**Crystals with the wurtzite structure: selection of a crystal with a given lattice parameter a**

Among 11 crystals with the wurtzite structure, a crystal with a lattice parameter a of 3.882 Å ± 0.050 Å is sought. Candidates are calculated one after another using SIESTA at the WC level. The candidates and their previously known mean atomic masses are as follows.

```
candidate  mean atomic mass (u)
GaSb                      95.74
InSb                     118.29
SiC                       20.05
MgSe                      51.64
ZnO                       40.69
AlSb                      74.37
BAs                       42.87
CdS                       72.23
AlP                       28.98
AlN                       20.49
HgSe                     139.78
```

Earlier results for crystals with the wurtzite structure show that those with a higher mean atomic mass mostly have a larger lattice parameter a. This is used to guide the choice of candidates. The search begins with HgSe, giving 4.390 Å. As the last result is too high, GaSb, with a lower mean atomic mass (95.74 u), was calculated next and gave 4.335 Å. Since the value was above the target, CdS was tried next, with a lower mean atomic mass of 72.23 u. The result was 4.114 Å. A straight line through the last two results put the target at a mean atomic mass of about 47.55 u. Of the remaining candidates, MgSe came nearest (51.64 u) and gave 4.255 Å. The value obtained for MgSe runs counter to the rule of thumb, indicating that the mean atomic mass is not all that matters. The search is therefore continued. To bring the value down, the search moved to a lower mean atomic mass: AlP, with 28.98 u, gave 3.879 Å. The result lies within the tolerance, and the crystal is taken as the one that was looked for.